For AlCo (CsCl type), we want a change in volume per atom of −1.504 % (within 0.200 %) and ask which pressure gives it. Calculations with PET-OMAD-S in UPET 0.3.1 were used to find out. Only the settings 3, 6, 9 and 12 GPa were possible for the runs.

At 6 GPa, the result is −3.079 %. This is lower than we want, and we need a second point to see which way to go. At 3 GPa we get −1.604 %. This meets the target of −1.504 % within the tolerance, which ends the search.